Matching a wanted effective electron mass within crystals of three elements: a computational search

Among 13 crystals of three elements, we look for an effective electron mass of 0.55 mₑ, allowing 0.02 mₑ. Candidates are calculated one after another with LDA in CP2K. The crystal structures were relaxed beforehand with r2SCAN.

Earlier calculations provide the following minimum direct gaps for the candidates.

| candidate | structure | minimum direct gap (eV) |
|---|---|---|
| K2SnCl6 | P4/mnc | 2.4 |
| ScGaO3 | Cm | 2.8 |
| GaBN2 | P3m1 | 3.0 |
| Al7Sb3As4 | R3m | 0.5 |
| ScIn5N6 | P31m | 0.7 |
| Al2Ga3N5 | I-4m2 | 2.6 |
| ZnCdSe2 | P-4m2 | 0.5 |
| MgZn4O5 | R-3m | 1.3 |
| ScGa3N4 | Pm | 2.2 |
| Cd5SeS4 | Imm2 | 0.6 |
| GaAl3As4 | Cc | 1.2 |
| PbTiO3 | Amm2 | 2.3 |
| MgSO4 | Cmcm | 5.6 |

Among crystals of three elements, a larger minimum direct gap has mostly gone with a larger effective electron mass in earlier results. We use this to pick candidates.

The first candidate is ScIn5N6, with an effective electron mass of 0.12 mₑ. The value is too low, and GaBN2, having a larger minimum direct gap of 3.0 eV, is therefore examined. It gives 0.56 mₑ. The calculation for GaBN2 gives 0.56 mₑ and meets the target, so the search ends after two runs.